## Search over strain along [100] under uniaxial stress for a target density in Mo2N (I4_1/amd)

At which strain along [100] under uniaxial stress does the density of Mo2N (I4_1/amd) reach 9.644 g/cm³, within 0.001 g/cm³? Calculations with PBEsol in Quantum ESPRESSO answer this. At settings other than -0.75, 0, +0.75 and +1.5 %, no runs can be done.

A first calculation at 0 % returns 9.707 g/cm³. The value so far is too high. Since stretching a crystal usually lowers its density, the next run moves to +1.5 %, which gives 9.641 g/cm³. Between 0 % and +1.5 % the target is crossed. A run at +0.75 %, in between, gives 9.644 g/cm³. This falls within the tolerance, so the search for 9.644 g/cm³ ends with three runs.